The pressure at which TaAs (I4_1md) attains a chosen lattice parameter c

We ask at which pressure the lattice parameter c of TaAs (I4_1md) reaches 11.5182 Å, within 0.0200 Å, and answer this with LDA calculations in ABINIT 10.8.3. Runs are available at 0, 4, 8 and 12 GPa and at no other settings.

At 12 GPa, the starting point, the result is 11.2050 Å.
The value so far is too low. Since pressure usually shortens the lattice parameters, the next run moved to 8 GPa, which gave 11.2897 Å.
Following a straight line through the two most recent runs, we expect the target around −2.8 GPa. At 0 GPa, the nearest available setting, we obtain 11.5075 Å.
This is close enough to 11.5182 Å to satisfy the tolerance, and the search stops at this point.